To find which of 10 crystals that contain hafnium reaches a mean nearest-neighbour distance of 2.03 Å to within 0.03 Å, candidates were calculated in turn using PET-OMAD-S as implemented in UPET. The mean atomic mass of each candidate is already known and is listed in the following table.

```
candidate   structure  mean atomic mass (u)
HfRh3      Cu3Au type                121.81
Hf2NbCN2         I4mm                 81.65
HfTaVC3          P3m1                 74.40
Hf2TiCN2         P3m1                 74.15
HfTi        CsCl type                113.18
HfTiTaN3        P-3m1                 74.89
HfSiO4           Cmmm                 45.10
ZrHfNb2W2        Pmma                137.20
HfGe2Sn           R3m                110.61
HfInIrRu        F-43m                146.65
```

Among crystals that contain hafnium, a higher mean atomic mass has in earlier results mostly gone with a larger mean nearest-neighbour distance, which served as a guide in choosing the next candidate.

For HfTi, the first crystal calculated, the mean nearest-neighbour distance is 2.91 Å. Too high a value calls for a lower mean atomic mass, so HfSiO4, with 45.10 u, follows and gives 1.85 Å. As the value is below the target, Hf2TiCN2 is chosen next for its higher mean atomic mass of 74.15 u, and it gives 2.19 Å. The search ended without a match. Taken together, the results and the rule that guided the search place the sought crystal at a mean atomic mass between 45.10 u and 74.15 u, yet none of the remaining candidates falls within that interval. The closest value obtained was that of Hf2TiCN2, at 2.19 Å.